At which biaxial strain in the (001) plane does the minimum direct gap of Li4AlGa3O8 (P1) come to 4.379 eV, within 0.006 eV? The question is addressed by calculations with r2SCAN, carried out in VASP 6.6.1. Runs can be carried out at -2.4, -1.2, 0, +1.2 and +2.4 %, and at no other settings.

For the first run, at 0 %, the value obtained is 4.361 eV. With the result below the target and no direction yet known, a second run at +1.2 % is needed. It gives 4.328 eV. A linear estimate based on the last two results gives about -0.7 %. At -1.2 %, the nearest available setting, the value is 4.380 eV. That value is acceptable, and the search is complete.

Listed in the table that follows are all of the runs discussed above, from first to last.

\begin{tabular}{lr}
\hline
strain (\%) & minimum direct gap (eV) \\
\hline
0 & 4.361 \\
1.2 & 4.328 \\
-1.2 & 4.380 \\
\hline
\end{tabular}